## Locating the biaxial strain in the (0001) plane at which AlSb (wurtzite) attains a prescribed minimum direct gap

We ask what biaxial strain in the (0001) plane brings the minimum direct gap of AlSb (wurtzite) to 1.24 eV, allowing a deviation of 0.02 eV. The answer is sought through calculations with PBE+D3(BJ) in CP2K. The calculations, however, can be carried out only at the settings -1.5, -0.75, 0, +0.75 and +1.5 %, and the answer must therefore be sought among these values.

Starting at 0 %, one obtains 1.04 eV. The value is below the target, and a single run leaves open which way to go. A further run is therefore made at +1.5 %, with the result 0.83 eV.

A straight line through the last two runs reaches the target at about -1.43 %. The nearest available setting is -1.5 %, which gives 1.25 eV. The run at -1.5 % gives 1.25 eV, which lies within the tolerance, so -1.5 % is the answer.